This report covers a search among 16 crystals of space group R-3m for a volume per atom of 14.6 Å³ within 1.0 Å³. Each candidate is calculated separately with PBE in the unnamed code. Candidates and their known mean atomic masses:

```
candidate	mean atomic mass (u)
ZrB2	37.6
HgSbSe2	120.1
Al4Ru3	58.7
Y2MgC2	45.2
RbP3	44.6
NiSi	43.4
PbF	113.1
Al3Te2	67.2
SnAs2	89.5
PtW2	187.6
Zn6O	58.3
Cu3O2	44.5
LaScAs2	83.4
Sn2Pb3Se5	125.4
Si3As2	46.8
K2ICl	60.1
```

The choice of candidates follows a trend seen earlier for crystals of space group R-3m. Where the mean atomic mass is higher, the volume per atom is mostly larger as well.

Starting with HgSbSe2, the calculated volume per atom is 26.3 Å³. Above target. The next candidate, K2ICl, has a lower mean atomic mass of 60.1 u and returns 39.0 Å³. K2ICl deviates from the expected trend: its value moved away from the target. Mean atomic mass alone does not determine the outcome. Continuing. Since the result is above target, ZrB2 is chosen for its lower mean atomic mass of 37.6 u. It gives 12.2 Å³. A straight line through the last two results puts the target at a mean atomic mass of about 39.6 u. Of the remaining candidates, NiSi (43.4 u) is nearest. It gives 11.6 Å³. Against the rule of thumb, the result for NiSi increased the distance to the target. Mean atomic mass does not account for everything, so further candidates are calculated. Since the result is below target, Zn6O is chosen for its higher mean atomic mass of 58.3 u. It gives 14.4 Å³. The value agrees with 14.6 Å³ within tolerance, which identifies this crystal as the one being searched for.